# The band gap of Rb2NiO2 (I4/mmm) as a function of share of Rb replaced by K

At what share of Rb replaced by K would the band gap of Rb2NiO2 (I4/mmm) reach 1.778 eV, within 0.009 eV? Calculations with r2SCAN in the unnamed plane-wave code were used to find out. The structures used here had first been relaxed with PBE. Only a fixed set of settings was available for the simulations: 0, 25, 50, 75 and 100 %.

At 25 %, the starting point, the result was 1.818 eV. The value was above the target, but one run gave no direction, so the next was made at 75 %, giving 1.725 eV. According to a linear estimate from the last two points, the target lay at about 47 %. The run at 50 %, the nearest setting, gave 1.784 eV. The value was within the tolerance of the target, which ended the search after three runs.